Search over biaxial strain in the (100) plane for a target minimum direct gap in Zr2TiGeO8 (Cm)

The task is to find the biaxial strain in the (100) plane at which the minimum direct gap of Zr2TiGeO8 (Cm) reaches 3.498 eV, within 0.005 eV, using WC calculations in GPAW. Structures used here come from an earlier relaxation with r2SCAN. The available settings were limited to 0, +1, +2 and +3 %.

At +1 %, the first run yields 3.546 eV.

A second run at +2 % is needed, because the value is too high and one point alone does not show the direction. It gives 3.499 eV.

Here the target of 3.498 eV is met within the tolerance, after two runs in total.